To find out which pressure brought the minimum direct gap of RbPbI2Br (Pmmm) to 2.552 eV (within 0.020 eV), I did a series of calculations in GPAW with r2SCAN. The set of settings open to calculation was 0, 1.5, 3 and 6 GPa, and nothing else.

I started at 0 GPa, which gave 2.587 eV.
The result from the first run, made at an end setting, was too high. Because no setting existed past that end, the search could only continue in one direction, and 3 GPa gave 2.478 eV.
Drawing a straight line through the last two results put the target at roughly 1.0 GPa, so I ran the closest available setting, 1.5 GPa. It gave 2.546 eV.
That matched the target of 2.552 eV within the tolerance, so I stopped.